**Screening crystals that contain tungsten for formation energy**

This section identifies which of 13 crystals that contain tungsten has a formation energy of −0.889 eV/atom, within 0.020 eV/atom. The formation energy is calculated for one candidate at a time with PBE+D3(BJ) in GPAW.

Values of volume per atom for the candidates, obtained in earlier calculations, are collected in the table below.

| candidate | volume per atom (Å³) |
|---|---|
| WMo2SnSe8 (P-6m2) | 20.9 |
| Nb2W2Se5S3 (P3m1) | 19.5 |
| Nb3WSeS7 (P3m1) | 18.7 |
| ZrW2S6 (P3m1) | 18.4 |
| HfW2MoS8 (P3m1) | 18.3 |
| NbW2MoSe8 (P-6m2) | 20.1 |
| Ti2W2Se5S3 (P3m1) | 19.4 |
| ReWSe2S2 (P3m1) | 18.2 |
| ReWMo2Se8 (Pmm2) | 19.6 |
| Ta2WMoS8 (Cm) | 18.1 |
| TaWSe4 (P-3m1) | 20.6 |
| WMoTeSe3 (P2/m) | 20.8 |
| W3SnSe5S3 (P3m1) | 20.0 |

In earlier work on crystals that contain tungsten, crystals with a larger volume per atom were mostly found to have a higher formation energy. The search uses this tendency to select candidates. ReWMo2Se8 is taken first and gives −0.516 eV/atom. This is too high, so a crystal with a smaller volume per atom is taken next: Ta2WMoS8, whose volume per atom is 18.1 Å³. It gives −1.079 eV/atom. The last two results, taken on a straight line, point to a volume per atom of about 18.6 Å³. The closest remaining crystal, Nb3WSeS7 with 18.7 Å³, gives −1.071 eV/atom. As the result falls short of the target, the next candidate has a larger volume per atom. This is Ti2W2Se5S3, at 19.4 Å³, which gives −0.891 eV/atom. The result matches the target of −0.889 eV/atom within the tolerance, so this is the crystal that was looked for.